Using PBEsol in VASP, I calculate the formation energy of 11 crystals that contain calcium one at a time until one reaches −1.9923 eV/atom within 0.0700 eV/atom. I list below the known volume per atom of the candidates, as obtained in earlier calculations.

\begin{tabular}{lrr}
\hline
candidate & structure & volume per atom (Å³) \\
\hline
Ca2TiTaO6 & P4/mmm & 12.11 \\
Ca2AgSn & Amm2 & 26.77 \\
SrCaSb4O12 & P-31m & 13.99 \\
CaHfCd4Sb4 & P2/m & 26.18 \\
CaCu2O2 & I4\_1/amd & 12.87 \\
CaPt5 & P6/mmm & 17.81 \\
NaCaAs & P4/nmm & 29.48 \\
CaYMg4 & P-6m2 & 26.33 \\
SrCaRu2O6 & Fm-3m & 11.79 \\
Ca2HgSb & Heusler & 26.93 \\
Ca2AlSb & Amm2 & 27.77 \\
\hline
\end{tabular}

I choose the next candidate using a trend seen earlier for crystals that contain calcium: where the volume per atom is larger, the formation energy is mostly higher as well. For Ca2TiTaO6, the first candidate, the formation energy comes out as −3.0934 eV/atom. That is too low, so I take a crystal with a larger volume per atom next: CaPt5, whose volume per atom is 17.81 Å³. It gives −0.5006 eV/atom. The straight line through the last two results crosses the target at a volume per atom near 14.53 Å³. The nearest candidate still open is SrCaSb4O12, with 13.99 Å³, and its result is −2.0128 eV/atom. So the answer is SrCaSb4O12, with −2.0128 eV/atom, reached after three runs.